So here's the problem: for Al4In3As4P3 (R3m), what pressure gives a mean nearest-neighbour distance of 2.461 Å, to within 0.002 Å? We'll work it out with PBEsol calculations in VASP 6.6.1. We can only run the calculation at a fixed set of settings, namely 0, 1.5, 3 and 4.5 GPa.

We start at 0 GPa and get 2.479 Å.

The value so far is too high. We know that pressure usually brings the atoms closer together, so the next setting should lie on the side that corrects this. That points to 3 GPa, which gives 2.447 Å.

Using a straight line through the two latest runs, we'd expect the target at about 1.7 GPa. We run the nearest setting, 1.5 GPa, and get 2.462 Å.

That meets the target of 2.461 Å within the tolerance. The search took three runs in total.